**Which of the crystals that contain hafnium has the wanted effective hole mass**

Which of 15 crystals that contain hafnium has an effective hole mass of 0.4 mₑ, within 0.1 mₑ? We calculate the effective hole mass for one candidate at a time, using PBE in VASP.

The minimum direct gap of each candidate has been calculated before. These results are collected below.

| candidate | minimum direct gap (eV) |
|---|---|
| HfB2O5 (P2_1/c) | 4.582 |
| Sr2HfTiO6 (P4/m) | 2.686 |
| Zr2HfSiO8 (I-4) | 4.157 |
| HfAl2SnO6 (P4/mmm) | 2.237 |
| LaHfNO2 (Pmma) | 1.381 |
| HfSnO4 (P-4m2) | 1.886 |
| Zr2HfSiO8 (Cmm2) | 2.552 |
| Mg2HfSnO6 (P4/mmm) | 1.137 |
| Sr2ZrHfO6 (Fm-3m) | 3.497 |
| Li2HfWSe6 (R3) | 0.469 |
| HfGeSn2N4 (Cm) | 1.734 |
| HfSi2GeO8 (R3m) | 3.826 |
| Hf4SiGeSn2O16 (Pmmm) | 1.891 |
| ZrHf3S8 (Pmm2) | 0.831 |
| Sr3HfTi2O9 (P4/mmm) | 2.104 |

A trend from earlier results guides the choice. Among crystals that contain hafnium, those whose minimum direct gap is larger mostly have an effective hole mass that is larger.

The first candidate is HfB2O5, which gives 3.8 mₑ.

The value is above the target. We therefore choose ZrHf3S8, which has a smaller minimum direct gap of 0.831 eV, and obtain 0.4 mₑ.

This is within the tolerance of the target, so this crystal is the one we were looking for.